Which of 13 crystals that contain lead has a bulk modulus of 56 GPa, within 2 GPa? To find out, I calculated the bulk modulus with PET-OMat-S+D3(BJ) in UPET for one candidate after another.

Here are the candidates with their formation energy, as found in earlier calculations:

```
candidate   structure  formation energy (eV/atom)
TiPbI6             R3                     −0.9952
Mg3PbSe4        P-43m                     −0.9444
SnPbI4           P2/m                     −0.8875
Ga2CdPbAs4      I-42m                     −0.0651
CdPbI4           P3m1                     −0.8958
CsNaPb2Br6     P4/mmm                     −1.3685
Si3Ge4Pb         Amm2                      0.1664
CsPbBrCl2      P4/mmm                     −1.7006
CsRbPb2I6      Pmn2_1                     −1.3119
TiPbCl6            R3                     −1.6760
ZnPbTe2        P6_3mc                     −0.1755
Cd3PbSe4           Cm                     −0.4801
Cs2ZnPbBr6       I4/m                     −1.5110
```

I chose candidates using a trend from earlier results for crystals that contain lead. Within this group, a higher formation energy is mostly accompanied by a higher bulk modulus.

I started with CsRbPb2I6, whose bulk modulus came out as 14 GPa. The result was below the target, so the next run was Si3Ge4Pb, with its higher formation energy of 0.1664 eV/atom. It gave 57 GPa. This crystal is the one I was looking for, so the search ends here.